Selecting among crystals that contain molybdenum by longitudinal speed of sound

Which of 14 crystals that contain molybdenum has a longitudinal speed of sound of 6.5 km/s, within 0.1 km/s? The candidates were calculated one at a time with MACE-MPA-0 in MACE to answer this.

Known from earlier work, the mean nearest-neighbour distance of each candidate appears in the table below.

| candidate | mean nearest-neighbour distance (Å) |
|---|---|
| CuPtMo6 (Pm-3) | 2.534 |
| W4MoC5 (Cm) | 2.189 |
| Ti4CrMoN6 (C2/m) | 2.079 |
| Ta3MoSi2 (Fmm2) | 2.576 |
| Nb7MoN8 (Pmm2) | 2.198 |
| MnMoAsP (P3m1) | 2.366 |
| HfTiMo2O8 (P2) | 2.007 |
| TiNbMo2 (Imm2) | 2.715 |
| Ru4WMo3 (P-6m2) | 2.734 |
| TiMoN (I-4m2) | 2.092 |
| InMo4S8 (F-43m) | 2.391 |
| IrMo3O8 (P2/m) | 2.010 |
| TiTaMo2 (Heusler) | 2.779 |
| AgMo (R-3m) | 2.773 |

Among crystals that contain molybdenum, a larger mean nearest-neighbour distance has mostly gone along with a lower longitudinal speed of sound in earlier results, which served as a guide in this search.

The first calculation, for InMo4S8, gives a longitudinal speed of sound of 5.5 km/s. Since the result lies below the target, the next candidate has a smaller mean nearest-neighbour distance. It is TiMoN, at 2.092 Å, and it gives 6.6 km/s. That matches 6.5 km/s within the tolerance, so this crystal is the one being looked for.